The formation energy is calculated with PBEsol in VASP for one candidate at a time, until one of 11 crystals of space group Fm-3m gives −2.347 eV/atom within 0.100 eV/atom. The mean nearest-neighbour distance of each candidate is known from earlier calculations and is listed below.

\begin{tabular}{lr}
\hline
candidate & mean nearest-neighbour distance (Å) \\
\hline
Cs2NaInF6 & 2.330 \\
In3Bi & 3.294 \\
MnFePt6 & 2.732 \\
Ba2TiNbO6 & 2.181 \\
NbV3 & 2.638 \\
Ba2ZrTaO6 & 2.212 \\
K2AuBiI6 & 3.156 \\
Sr6BiPN2 & 2.762 \\
MgNb3 & 2.852 \\
Ba2ZrSnO6 & 2.244 \\
CaWPb2O6 & 2.150 \\
\hline
\end{tabular}

In choosing among the candidates, use is made of the observation that, for crystals of space group Fm-3m, a larger mean nearest-neighbour distance mostly goes with a higher formation energy.

The first candidate is Ba2ZrTaO6, with a formation energy of −3.200 eV/atom.

This is too low, so a crystal with a larger mean nearest-neighbour distance is taken next: Cs2NaInF6, with 2.330 Å. It gives −2.771 eV/atom.

Too low. A larger mean nearest-neighbour distance is chosen next, that of NbV3 (2.638 Å), which yields 0.051 eV/atom.

No crystal meeting the target of −2.347 eV/atom was found. The results and the search rule place the required mean nearest-neighbour distance in the interval from 2.330 Å to 2.638 Å, and this interval is not reached by any candidate not yet computed. The result closest to it was that of Cs2NaInF6, with −2.771 eV/atom.